**Which of the films with (11-20) faces has the wanted electron affinity**

Among 12 films with (11-20) faces, one is wanted with an electron affinity of 3.954 eV, give or take 0.100 eV. The electron affinity comes from PBE calculations in the unnamed code, run for one candidate at a time. For each candidate, the band gap is known from earlier calculations:

| candidate | crystal structure | film | band gap (eV) |
|---|---|---|---|
| Li2ClF(11-20) | P3m1 | 7.1 Å | 5.61 |
| CdHgTeS(11-20) | R3m | 4.5 Å | 1.53 |
| Al2TeC(11-20) | R3m | 7.2 Å | 0.83 |
| Al2Ga3AsP4(11-20) | R3m | 7.9 Å | 1.29 |
| GaInSe3(11-20) | R3c | 13.6 Å | 0.59 |
| La2AlFeO6(11-20) | R-3 | 11.1 Å | 0.38 |
| NaSnP(11-20) | P6_3mc | 7.9 Å | 0.96 |
| RbLuSO(11-20) | R3m | 7.4 Å | 2.41 |
| Si2GeSn(11-20) | P3m1 | 6.1 Å, H-capped | 1.82 |
| KBrO3(11-20) | R3m | 9.1 Å | 4.35 |
| LaAgO2(11-20) | P6_3/mmc | 9.6 Å | 2.33 |
| CaTiTeO2(11-20) | P3m1 | 7.3 Å | 0.84 |

As a guide, earlier results show that films with (11-20) faces with a larger band gap mostly have a smaller electron affinity. The first crystal calculated is La2AlFeO6(11-20). Its electron affinity is 4.469 eV. That is above the target. Next comes NaSnP(11-20), with a larger band gap of 0.96 eV, and it gives 2.783 eV. A straight line through the last two results puts the target at a band gap of about 0.56 eV. Of the candidates left, GaInSe3(11-20) comes nearest, at 0.59 eV, and gives 5.247 eV. From a straight line through the last two points, the target corresponds to a band gap of roughly 0.78 eV. Among the remaining crystals, Al2TeC(11-20) with 0.83 eV comes closest. It gives 3.856 eV. The result falls within the tolerance, so this crystal is the answer and no more candidates need checking.